Using the biaxial strain in the (0001) plane to reach a given volume per atom for Pb2SeS (R-3m)

The task is to find the biaxial strain in the (0001) plane at which Pb2SeS (R-3m) has a volume per atom of 28.1 Å³, within 0.1 Å³. The calculations are carried out with PET-MAD-S 1.6 in UPET. Calculations are possible at 0, +1.5, +3 and +4.5 %, but not at any setting in between.

Starting at +1.5 %, we obtain 28.5 Å³. Our value is too high. It is known that stretching a crystal usually gives it more volume, so the search continues with 0 %. This gives 28.1 Å³. This result is close enough to the target, so no further runs are needed.